Using rev-vdW-DF2 as run in VASP 6.6.1, calculations are performed for BN (P-6m2) at several values of the strain along [11-20] under uniaxial stress until its uniaxial stress lies within 3.0 GPa of −26.8 GPa. The calculations are possible at the settings -3, -1.5, +1.5 and +3 % and at no others.

The initial run is made at +1.5 % and gives 12.2 GPa. So far the value is too high. Since more stretching needs more tensile stress, the next setting should lie on the side that corrects this, and −1.5 % was chosen. It gave −13.1 GPa. Drawing a straight line through the last two runs places the target near −3.1 %. The closest setting that can be used is −3 %, and there the result is −27.1 GPa. The value now agrees with the target of −26.8 GPa within the tolerance, and the search is complete after three runs.